**A target maximum zone-centre phonon frequency without LO shift among crystals of space group R3 that contain phosphorus**

Which of 9 crystals of space group R3 that contain phosphorus has a maximum zone-centre phonon frequency without LO shift of 404.96 cm⁻¹, within 20.00 cm⁻¹? We calculate the maximum zone-centre phonon frequency without LO shift candidate by candidate with SevenNet-0 in SevenNet. The table below lists the mean nearest-neighbour distance of each candidate from earlier calculations.

```
candidate  mean nearest-neighbour distance (Å)
TaMnMoP3                                 2.391
Li2TaPO6                                 1.803
TaNbMoP3                                 2.514
Al6AsP5                                  2.389
Li2NbPO6                                 1.831
Ga5InP6                                  2.397
In6AsP5                                  2.580
TaWMoP3                                  2.469
Ga6AsP5                                  2.390
```

Among crystals of space group R3 that contain phosphorus, a larger mean nearest-neighbour distance has mostly gone together with a lower maximum zone-centre phonon frequency without LO shift in earlier results, and the search makes use of this.

We begin with In6AsP5 and find 318.20 cm⁻¹.

The result lies below the target. We move to a smaller mean nearest-neighbour distance and choose TaWMoP3 (2.469 Å), which yields 323.20 cm⁻¹.

Since the result is too low, we go to a smaller mean nearest-neighbour distance: Al6AsP5, at 2.389 Å, gives 392.95 cm⁻¹.

The result lies within the tolerance. We take this crystal as the answer and end the search.